### A wanted mean nearest-neighbour distance among crystals that contain strontium

Which of 10 crystals that contain strontium has a mean nearest-neighbour distance of 3.95 Å, within 0.02 Å? This is found by calculations with PET-OMat-S in UPET, one candidate at a time.

For each candidate, the mean atomic mass is known in advance. The values are as follows.

| candidate | mean atomic mass (u) |
|---|---|
| Ba2SrTi3O9 (P4mm) | 43 |
| SrCa (CsCl type) | 64 |
| SrTi2SnO6 (Fm-3m) | 40 |
| BaSrZr2O6 (P4/mmm) | 50 |
| Sr2ZrRuO6 (P4/mmm) | 46 |
| SrGaNi2Si (I4mm) | 61 |
| SrCaTi2O6 (Pmm2) | 32 |
| Sr2VSbO6 (P4/mmm) | 44 |
| SrLi2CdH6 (P4/mmm) | 22 |
| Sr2NiTeO6 (I4/m) | 46 |

Earlier results for crystals that contain strontium show that those with a higher mean atomic mass mostly have a larger mean nearest-neighbour distance. This is used to guide the choice.

1. The search begins with SrTi2SnO6. It gives 2.14 Å.
2. The result is too low. A higher mean atomic mass is therefore sought. SrCa is chosen (64 u), and it gives 3.95 Å.

The target of 3.95 Å is met by this crystal. The search stops here.